Which of the crystals of space group Amm2 that contain oxygen has the wanted minimum direct gap

13 crystals of space group Amm2 that contain oxygen. Looking for a minimum direct gap of 3.0 eV (within 0.1 eV). One calculation per candidate, r2SCAN in VASP. The table lists the formation energy for each candidate. These values come from earlier calculations.

| candidate | formation energy (eV/atom) |
|---|---|
| NbSn2BiO6 | -1.79 |
| Zr2HfSiO8 | -3.37 |
| Zn3CdO4 | -1.48 |
| Ba3CdO4 | -2.34 |
| HfPbO3 | -2.86 |
| Ba3SrTi2O8 | -3.33 |
| K2NbSbO6 | -2.30 |
| NaLiTa2O6 | -2.88 |
| ZrGeO3 | -2.53 |
| Ca8Bi3PO2 | -1.77 |
| Sr3ZrHfTiO9 | -3.60 |
| ZnCdSn4O10 | -1.71 |
| SrCaTi2O6 | -3.46 |

Among crystals of space group Amm2 that contain oxygen, earlier results link a higher formation energy to a smaller minimum direct gap in most cases. The choice follows this.

Began with Sr3ZrHfTiO9, which gives 3.4 eV.

The value is too high. With a higher formation energy of -3.33 eV/atom, Ba3SrTi2O8 is next and gives 2.4 eV.

Linear estimate for formation energy: -3.49 eV/atom. SrCaTi2O6 is closest among those left, with -3.46 eV/atom. Value 2.7 eV.

Search stopped. The results so far and the search rule say the wanted crystal should have a formation energy between -3.60 eV/atom and -3.46 eV/atom. No untried candidate falls in that range. Closest result: SrCaTi2O6, with 2.7 eV.